## Selection of films that contain oxygen by ionisation energy

Among 9 films that contain oxygen, one is sought whose ionisation energy equals 6.78 eV, to within 0.09 eV. Candidates are calculated one after another with PBEsol, using Quantum ESPRESSO 7.5. The mean nearest-neighbour distances of the candidates are known from previous calculations and are given below.

```
candidate      crystal structure    film  mean nearest-neighbour distance (Å)
HfTiO4(110)             I4_1/amd   7.1 Å                               1.8660
NbVO4(110)                I4_1md   4.7 Å                               1.8518
LaGaO3(100)                 Pnma  11.0 Å                               2.0341
KLaTi2O6(100)              I-42m   8.2 Å                               1.9941
HfMoO5(010)                   Cm   3.8 Å                               1.8491
NaScO2(11-20)               R-3m   9.4 Å                               2.1035
LiNbO3(0001)                 R-3  18.9 Å                               1.9260
ZrO2(100)               P4_2/nmc  10.8 Å                               2.0255
BaSrTiO4(100)               I4mm   3.9 Å                               2.0651
```

Among films that contain oxygen, previous calculations indicate that a larger mean nearest-neighbour distance generally accompanies a lower ionisation energy. The search is directed accordingly.

1. The first candidate is NaScO2(11-20), and its ionisation energy comes out at 4.58 eV.
2. Because this value is below the target, the next calculation concerns LiNbO3(0001), whose mean nearest-neighbour distance is smaller, at 1.9260 Å. It returns 6.75 eV.

The value lies within the tolerance of the target, and the crystal sought has been identified after two runs.